For NaLiMg2F6 (Amm2), we look for the biaxial strain in the (100) plane that brings the minimum direct gap to 6.793 eV, within 0.020 eV. Each setting is calculated with PBEsol, using VASP. Only the following settings can be run: -2, -1, 0, +1 and +2 %.

Starting at -2 %, the value comes out as 7.131 eV. First run: extreme setting, value too high. Only the settings on one side remain, so 0 % comes next. Result: 6.908 eV. The linear estimate from the last two runs is about +1.0 %. The nearest setting that can be used is +1 %. It gives 6.793 eV. The run at +1 % gives 6.793 eV, close enough to 6.793 eV. The search is finished after three runs.

Below is the full list of runs, in the same order as they were made.

\begin{tabular}{lr}
\hline
strain (\%) & minimum direct gap (eV) \\
\hline
-2 & 7.131 \\
0 & 6.908 \\
1 & 6.793 \\
\hline
\end{tabular}